### A crystal with the wanted maximum zone-centre phonon frequency without LO shift among crystals that contain indium

The question is which of 12 crystals that contain indium has a maximum zone-centre phonon frequency without LO shift of 419.4 cm⁻¹, within 9.0 cm⁻¹. I calculate the maximum zone-centre phonon frequency without LO shift with SevenNet-l3i5 in SevenNet 0.13.0, one candidate at a time. The mean nearest-neighbour distance of each candidate is known from earlier calculations and appears in the table below.

| candidate | mean nearest-neighbour distance (Å) |
|---|---|
| Li2InPb (Heusler) | 3.021 |
| InCuO2 (R3m) | 2.080 |
| GaInAsN (I2_12_12_1) | 2.182 |
| In5As4N (Cm) | 2.486 |
| BaSrTaInO6 (F-43m) | 2.206 |
| AlIn4As4N (Cm) | 2.428 |
| ZrHfIn2Si2 (P-3m1) | 2.862 |
| AlIn6Sb7 (R3) | 2.806 |
| Ga4In4As3P5 (Cm) | 2.467 |
| In2SbAs (P-4m2) | 2.762 |
| In3Ni2Cu3Pd4 (P3m1) | 2.606 |
| In3AgAs2Se2 (P-4m2) | 2.670 |

Among crystals that contain indium, a larger mean nearest-neighbour distance mostly goes with a lower maximum zone-centre phonon frequency without LO shift, according to earlier results. That guides which candidate I try. I start with BaSrTaInO6, which gives 813.1 cm⁻¹. The value is too high. Next is ZrHfIn2Si2, with a larger mean nearest-neighbour distance of 2.862 Å, and it gives 219.8 cm⁻¹. The linear estimate from the last two results points to a mean nearest-neighbour distance of about 2.641 Å. In3AgAs2Se2 is nearest among those left, with 2.670 Å, and comes out at 205.2 cm⁻¹. In3AgAs2Se2 goes the wrong way, contrary to the rule of thumb. The mean nearest-neighbour distance alone does not decide the result. Since the result lies below the target, I pick AlIn4As4N, whose mean nearest-neighbour distance is smaller at 2.428 Å. It gives 413.3 cm⁻¹. That does it: AlIn4As4N gives 413.3 cm⁻¹, within range of 419.4 cm⁻¹.